**How the pressure controls the lattice parameter a of CuAg2Sn (P-6m2)**

For CuAg2Sn (P-6m2), the lattice parameter a depends on the pressure. The aim is a lattice parameter a of 3.0135 Å, within 0.0050 Å. We calculate it with PBEsol in VASP 6.6.1. Calculations are available only at the following settings: 0, 4, 8 and 12 GPa.

We begin at 4 GPa. The result is 2.9737 Å.
So far the result is too low. It is known that pressure usually shortens the lattice parameters. The search therefore moves to 0 GPa. The value there is 3.0150 Å.
At 0 GPa, the result of 3.0150 Å is acceptable. The search is complete.
If we interpolate between the runs, exactly 3.0135 Å corresponds to about 0.15 GPa.